**Searching crystals of two elements for a target refractive index**

We have 11 crystals of two elements and want the one whose refractive index is 1.546, within 0.030. Each candidate gets its own LDA calculation in Quantum ESPRESSO, one after another.

Here is the minimum direct gap for each candidate, taken from earlier calculations:

| candidate | minimum direct gap (eV) |
|---|---|
| SrSe (rock salt) | 2.494 |
| Li3N (P6_3/mmc) | 2.114 |
| BeO (P4_2/mnm) | 7.564 |
| LiF (wurtzite) | 7.876 |
| GaN (wurtzite) | 2.121 |
| GaN (zinc blende) | 1.941 |
| GeF2 (fluorite) | 4.066 |
| RbBr (CsCl type) | 4.273 |
| SnO2 (Fd-3m) | 1.738 |
| CaF2 (fluorite) | 7.630 |
| BP (zinc blende) | 3.421 |

Among earlier results for crystals of two elements, those with a larger minimum direct gap mostly have a lower refractive index, so that is what guides the choice here. Our first pick is GaN (zinc blende). It comes out at 2.397. The result is too high, so a crystal with a larger minimum direct gap comes next: BeO, with a minimum direct gap of 7.564 eV. It gives 1.736. We're above the target, so we pick LiF, whose minimum direct gap of 7.876 eV is larger. That gives 1.392. We're below the target, so we pick CaF2, whose minimum direct gap of 7.630 eV is smaller. That gives 1.537. That matches the target of 1.546, so this is the crystal the search was after.